In this exercise, the mean nearest-neighbour distance of 12 crystals of space group Pmm2 is calculated candidate by candidate with LDA in VASP 6.6.1, until one is found at 2.180 Å within 0.030 Å.

The known values of the mean atomic mass for the candidates are given in the following table.

| candidate | mean atomic mass (u) |
|---|---|
| ZrVSiGe | 61 |
| La2ScCr | 94 |
| ZrNbSiGe | 71 |
| Al3Ga5N8 | 34 |
| ZrHfSiGe | 93 |
| MnBeSeS | 44 |
| TaNbN2 | 75 |
| RbTiSeS | 61 |
| ZrNb3Si4 | 60 |
| VWGe2 | 95 |
| NbVCN | 42 |
| ZrTaSiGe | 93 |

For crystals of space group Pmm2, earlier results indicate that the mean nearest-neighbour distance is mostly larger where the mean atomic mass is higher. The choice of candidate is guided accordingly.

The first calculation, for RbTiSeS, yields a mean nearest-neighbour distance of 2.538 Å. As the result is too high, we proceed to Al3Ga5N8, whose mean atomic mass of 34 u is lower. The calculation gives 1.883 Å. Joining the last two results by a straight line, we expect the target at a mean atomic mass of roughly 46 u. Among the candidates left, MnBeSeS (44 u) is nearest, and its result is 2.199 Å. The value is within the tolerance of the target, and this crystal is the one sought.